**Target lattice parameter c for Ga4Bi2SbP (I-42m), varying the pressure**

The question is at which pressure the lattice parameter c of Ga4Bi2SbP (I-42m) comes to 12.080 Å, within 0.007 Å. It is settled by r2SCAN calculations run in GPAW 26.7.0. Possible settings: 0, 0.5, 1, 1.5 and 2 GPa only.

A first calculation at 0 GPa yields 12.150 Å. Pressure usually shortens the lattice parameters. With the current value too high, that points to 0.5 GPa, which gives 12.114 Å.

Drawing a straight line through the last two results puts the target near 0.97 GPa. Next run at 1 GPa, the nearest available, gives 12.080 Å. Close enough to 12.080 Å, and the search stops here.